The question is which biaxial strain in the (001) plane brings the minimum direct gap of ZnCdO2 (Cm) to 0.38 eV, within 0.01 eV. Calculations with r2SCAN in VASP answer it. The set of possible settings is limited to -4.5, -3, -1.5 and 0 %.

Run one is at 0 %. It gives 0.44 eV. The first setting lay at the edge of the range. The resulting value was too high. The search could only continue in one direction. It continued with -1.5 %. The value there is 0.41 eV. The linear estimate from the last two runs is about -3.0 %. The closest setting on offer is -3 %. The result is 0.37 eV. The search is done. The setting -3 % gives 0.37 eV, which meets the target.